This section describes a search among 12 point defects in crystals that contain silicon for a maximum gap near the Fermi level of 1.205 eV, within a tolerance of 0.100 eV. Each candidate was calculated in turn with PBE as implemented in the unnamed plane-wave code. Below, the candidates are listed together with their distance to the site's neighbours from earlier calculations.

| candidate | crystal structure | defect | mean distance to neighbours (Å) |
|---|---|---|---|
| SiGe5AsP5 | – | 10% S, sheet | 2.35 |
| VCoSi | half-Heusler | Fe-doped, cell of 48 atoms | 2.34 |
| Si9Ge5 | R3m | 3.7% Sb | 2.63 |
| SiGeO4 | Cmmm | N-doped, cell of 24 atoms | 1.87 |
| SiSn3C4 | Amm2 | 16.7% B | 1.85 |
| Si3GeO8 | C2/m | 6.25% F | 1.95 |
| Si2GeN4 | Imma | O-doped, cell of 28 atoms | 2.04 |
| Mg2HfSiO6 | R3 | Sb-doped, cell of 40 atoms | 2.15 |
| Si2GeO6 | C2 | 25% Ga | 1.85 |
| SiSn | R3m | Ge-doped, cell of 30 atoms | 2.67 |
| ZnSiN2 | Pna2_1 | Ga-doped, cell of 32 atoms | 1.93 |
| Ge2SiN4 | Pm | 25% Sb | 2.08 |

The choice is guided by earlier results for point defects in crystals that contain silicon: those with a larger distance to the site's neighbours mostly have a smaller maximum gap near the Fermi level.

The search begins with Si2GeO6 with 25% Ga. Its maximum gap near the Fermi level is 4.024 eV. Since the result is too high, we moved to a larger distance to the site's neighbours and calculated Ge-doped SiSn (2.67 Å), obtaining 0.244 eV. The result falls short of the target, which points to a crystal with a smaller distance to the site's neighbours. For SiGe5AsP5 with 10% S, with 2.35 Å, the value is 1.256 eV. With this result, the crystal is identified after three runs.